**Setting the lattice parameter c of GaB2AsN2 (P3m1) through the pressure**

We want to know at which pressure the lattice parameter c of GaB2AsN2 (P3m1) comes to 7.499 Å, give or take 0.005 Å. The calculations were done with PBEsol in Quantum ESPRESSO 7.5. I should say that runs are possible at 0, 2.5, 5, 7.5 and 10 GPa and at nothing in between.

At 0 GPa, the first calculation gave 7.572 Å. The value so far is too high. Since pressure usually shortens the lattice parameters, the next setting belongs on the side that corrects this, so I tried 5 GPa, which gives 7.521 Å.

A straight line through the last two runs reaches the target at about 7.2 GPa. The nearest setting available is 7.5 GPa, which gave 7.499 Å. This result is close enough to 7.499 Å, so no further runs are needed. The search took three runs in total.

The runs described so far are listed below in the order they were made.

| pressure (GPa) | c (Å) |
|---|---|
| 0 | 7.572 |
| 5 | 7.521 |
| 7.5 | 7.499 |